Using PBE in VASP, we look for the biaxial strain in the (0001) plane at which the density of Hf3NbN4 (R-3m) equals 12.83 g/cm³ to within 0.02 g/cm³. Only the settings -3, -2, -1 and 0 % can be computed, and the search is restricted to these values.

A first run at 0 % yields 12.41 g/cm³.

The result so far is too low, and stretching a crystal usually lowers its density. On that basis the search continues with -2 %, which returns 12.68 g/cm³.

A linear estimate from the last two runs puts the target near -3.1 %. We run at -3 %, the closest setting available, and get 12.82 g/cm³.

Since this is within the tolerance, we stop here.